Which of 11 crystals of space group P6_222 has a minimum direct gap of 0.86 eV, within 0.10 eV? Candidates are calculated one at a time with r2SCAN in VASP 6.6.1.

The table below lists the mean nearest-neighbour distance of each candidate, taken from earlier calculations.

```
candidate	mean nearest-neighbour distance (Å)
WSi2	2.562
GeS2	2.234
CrSi2	2.453
CdF2	2.122
SnO2	1.923
GeSe2	2.386
MoSi2	2.556
SiSe2	2.298
SiS2	2.136
TiO2	1.812
CO2	1.387
```

Earlier results for crystals of space group P6_222 show that those with a larger mean nearest-neighbour distance mostly have a smaller minimum direct gap. This was used to guide the choice. The first calculation is for MoSi2 and gives 0.69 eV. The value is under the target. Next is CrSi2, whose mean nearest-neighbour distance is smaller, at 2.453 Å. The result is 0.79 eV. Since the result agrees with 0.86 eV, this crystal is the one that was looked for.